Calculations with PET-OMat-S in UPET are used to find the biaxial strain in the (001) plane at which the volume per atom of GaIn3As4 (P-43m) is 28.880 Å³, within 0.060 Å³. Calculations can be carried out only at -1.5, 0, +1.5 and +3 %.

A first calculation at 0 % gives 28.142 Å³. The current value is too low. It is known that stretching a crystal usually gives it more volume. The search therefore moves to +1.5 %, which yields 28.537 Å³.

Linear estimation from the last two results places the target near +2.8 %. The closest setting available is +3 %, where the value is 28.919 Å³. The target, 28.880 Å³, is thus reached within the tolerance after three runs.